# Tuning the Fermi velocity of Co2NiIr (P4/mmm) through the pressure

The aim is to find the pressure at which the Fermi velocity of Co2NiIr (P4/mmm) reaches 2.626 ×10⁵ m/s, within 0.006 ×10⁵ m/s. Calculations with PBEsol in Quantum ESPRESSO 7.5 are used to answer this. The crystal structures had been relaxed with PBE before these calculations. The choice is limited to 0, 4, 8, 12 and 16 GPa, because runs were possible only at these settings.

At 0 GPa, the first calculation gives 2.586 ×10⁵ m/s. With the first run at the limit of the range and its value too low, only the settings on the far side were left to try. 8 GPa came next and gave 2.659 ×10⁵ m/s. A linear estimate from the last two runs puts the target at about 4.4 GPa, so the next run is at 4 GPa, the nearest setting available. It gives 2.624 ×10⁵ m/s. The result lies close enough to 2.626 ×10⁵ m/s to count as a match, and the search stopped here.

The following table gives every run from this section in the order of calculation.

| pressure (GPa) | mean Fermi velocity (×10⁵ m/s) |
|---|---|
| 0 | 2.586 |
| 8 | 2.659 |
| 4 | 2.624 |